At which biaxial strain in the (0001) plane does the density of InGaZnO4 (R3m) reach 6.498 g/cm³, within 0.010 g/cm³? We answer this with r2SCAN calculations in the unnamed plane-wave code. The accessible settings are restricted to -1.5, -0.75, 0, +0.75 and +1.5 %.

The first run, at 0 %, gives 6.396 g/cm³.

The result so far is too low. Given that stretching a crystal usually lowers its density, -1.5 % is run next and yields 6.499 g/cm³.

This is within tolerance, and the search ends.